# Adjusting the pressure to set the density of Lu2BiN (P4/nmm)

The target is a density of 11.3 g/cm³ for Lu2BiN (P4/nmm), with a tolerance of 0.1 g/cm³. We vary the pressure and calculate each setting with HISS in the unnamed code. The choice is limited to 0, 2, 4 and 8 GPa. Runs at other settings are not possible.

The search begins at 0 GPa, with a result of 10.9 g/cm³.

The result so far is too low, and pressure raises the density. On that basis the search continues with 4 GPa, which returns 11.3 g/cm³. The result lies within the tolerance, which completes the search after two runs.